I had 9 crystals of space group P4/nmm and wanted one with a net spin moment per atom of 0.63 μB, give or take 0.07 μB. Using PBEsol in FLEUR, I calculated the net spin moment per atom for one candidate after another. Here is the density of states near the Fermi level of each candidate, as found in earlier calculations.

| candidate | DOS within 0.2 eV of the Fermi level (states/eV per atom) |
|---|---|
| Co2Ni | 1.1 |
| SmPTe | 3.5 |
| LaCrSi | 0.9 |
| PrAl2Au2 | 3.0 |
| SrMnSi | 0.7 |
| MnInGe | 0.6 |
| LaFeAsO | 0.5 |
| SmBiTe | 3.3 |
| CaMnBi2 | 0.3 |

For crystals of space group P4/nmm, earlier results show a clear tendency: a higher density of states near the Fermi level mostly comes with a larger net spin moment per atom. I let this guide the choice.

The search opens with SmPTe, whose net spin moment per atom turns out to be 1.76 μB. That is too high, so next comes a crystal with a lower density of states near the Fermi level: Co2Ni, with 1.1 states/eV per atom. It gives 1.29 μB. Since the value is too high, I chose CaMnBi2, with a density of states near the Fermi level of 0.3 states/eV per atom, which is lower. The result is 0.00 μB. By a straight line through the last two points, the target should lie at a density of states near the Fermi level near 0.7 states/eV per atom. I chose SrMnSi (0.7 states/eV per atom) and got 0.67 μB. With this, the search is over: this crystal is the one I was after.